To find a crystal with an effective electron mass of 0.448 mₑ, within 0.010 mₑ, among 12 crystals that contain potassium, the candidates are calculated successively with LDA in SIESTA. The crystal structures had been relaxed beforehand with r2SCAN. Previous calculations supply the following values of the band gap for the candidates.

```
candidate    structure  band gap (eV)
K3SbO4           P-43n            2.6
KNaLi6Pb2O8         P1            1.6
KBiO2             R-3m            0.8
K3SbCl6          Fm-3m            3.2
K2TaNbO6         Fm-3m            1.6
CsKGe2Br6           Pm            2.9
K3LiO2           Pn-3m            1.6
K6Si2O7         P2_1/c            3.5
K2GePbO4            C2            2.8
K3SbS4           I-43m            2.1
KScAg4O4         I-4m2            1.0
RbKNb2O6        P4/mmm            1.3
```

Previous results for crystals that contain potassium indicate that the effective electron mass is mostly larger where the band gap is larger. This relation informs the selection.

1. K3SbO4 is calculated first and gives 0.463 mₑ.
2. The result lies above the target. A candidate with a smaller band gap is therefore selected, namely K3SbS4, at 2.1 eV, and its calculation yields 0.449 mₑ.

This identifies the crystal sought, and the search concludes after two runs.